Finding a target ionisation energy among films with (001) faces

Using HSE06@PBE in GPAW, we calculate the ionisation energy of 11 films with (001) faces one by one until one reaches 10.285 eV, within 0.200 eV. All structures were first relaxed with PBE. Only then were the listed properties calculated, with a different method. Earlier calculations give the band gap for every candidate, as listed below.

```
candidate      crystal structure                     film  band gap (eV)
ZnAs(001)                   Pbca                    7.6 Å          1.391
ZrGeSeO3(001)                  –  11 Å, Se at the surface          1.192
ZnWO4(001)                  P2/c                   10.0 Å          5.114
NaBiSe2(001)               Fd-3m                   12.1 Å          2.068
Na3HF2(001)                 C2/m                   19.0 Å          4.726
CaZnF4(001)               I4_1/a                   11.2 Å          7.303
NaBr(001)              rock salt                    9.1 Å          5.307
AgBr(001)              rock salt                    5.8 Å          2.556
MgWO4(001)                  P2/c                   10.0 Å          5.380
Li2CO3(001)                 C2/c                    5.8 Å          6.661
CaO(001)               rock salt                   19.4 Å          4.333
```

To choose among the candidates, we use what earlier results for films with (001) faces show: a larger band gap mostly comes with a higher ionisation energy. For Na3HF2(001), the first candidate, the calculated ionisation energy is 5.441 eV. That is too low, so the next candidate has a larger band gap: CaZnF4(001), with 7.303 eV. It gives 10.316 eV. The search ends with this crystal, after two runs.